## Tuning the density of BeSe (zinc blende) by changing the pressure

The task was to find the pressure that brought the density of BeSe (zinc blende) to 5.36 g/cm³, within 0.10 g/cm³. Each run was a PBE calculation done in the unnamed plane-wave code. We restricted ourselves to -2, -1, 0, 3, 7, 15, 30, 50 and 75 GPa, because no calculations could be carried out at any other setting.

At 0 GPa, the first calculation gave 4.21 g/cm³. We were too low at this stage. Since pressure raises the density, we moved to 30 GPa, on the side that should correct this. That run gave 5.39 g/cm³. Since this was close enough to the target of 5.36 g/cm³, no further runs were needed.